Runs with revPBE in FLEUR MaX-R8.1 are made on 11 crystals that contain caesium, one candidate at a time, to find one with a minimum direct gap of 4.449 eV to within 0.200 eV. The geometries used here come from an earlier relaxation with PBEsol. For guidance, the known mean atomic mass of each candidate:

| candidate | mean atomic mass (u) |
|---|---|
| Cs2AgSbCl6 (Fm-3m) | 70.8 |
| Cs2YAgCl6 (Fm-3m) | 67.5 |
| CsGeI2F (P4/mmm) | 95.7 |
| CsNaF2 (P4/mmm) | 48.5 |
| Cs4HfTiCl12 (R-3m) | 65.7 |
| Cs2TeCl6 (Fm-3m) | 67.3 |
| CsRbF2 (P4/mmm) | 64.1 |
| Cs2NaYCl6 (Fm-3m) | 59.0 |
| CsGeI2Br (P4/mmm) | 107.8 |
| Cs2NaInCl6 (Fm-3m) | 61.6 |
| CsPbBr3 (cubic perovskite) | 116.0 |

Previous results suggest that, for crystals that contain caesium, the minimum direct gap is mostly smaller where the mean atomic mass is higher. Candidates are picked with this in mind.

We begin with Cs2YAgCl6. Its minimum direct gap is calculated as 4.194 eV.

As the result is below the target, the next candidate should have a lower mean atomic mass. Cs4HfTiCl12, at 65.7 u, comes out at 2.466 eV.

Cs4HfTiCl12 does not follow the rule of thumb: its result is further from the target. Mean atomic mass alone is not enough to guide the choice, and we go on. As the result is below the target, the next candidate should have a lower mean atomic mass. CsNaF2, at 48.5 u, comes out at 4.516 eV.

This crystal is the one sought, and the search ends.